Matching a chosen electron affinity within a set of films with (100) faces that contain fluorine

The question here is which of 8 films with (100) faces that contain fluorine has an electron affinity of 5.7 eV, within 0.1 eV. We calculate the electron affinity one candidate at a time, with PBE in Quantum ESPRESSO. Each candidate's band gap is known from previous calculations and is listed below.

```
candidate         crystal structure                    film  band gap (eV)
SrZnPF(100)                  P4/nmm                   8.1 Å           1.30
Sr2MgZnP2F2(100)                  –  8 Å, Mg at the surface           0.78
Au4N3F3(100)                     C2                   9.0 Å           0.28
HfNF(100)                    Pmn2_1                   5.0 Å           2.18
BaCdSbF(100)                 P4/nmm                   4.6 Å           0.68
Al4N3F3(100)                     C2                   8.2 Å           2.38
BaClF(100)                   P4/nmm                  11.1 Å           4.90
YTeF(100)                    P4/nmm                  10.1 Å           0.95
```

Previous results for films with (100) faces that contain fluorine show electron affinity mostly decreasing as band gap increases, so the candidates are chosen with that in mind.

First up is HfNF(100). The calculation gives an electron affinity of 3.7 eV.

Below target. Going to a smaller band gap, we calculate Au4N3F3(100) (0.28 eV) and get 5.8 eV.

The result lies within the tolerance, which makes this crystal the answer.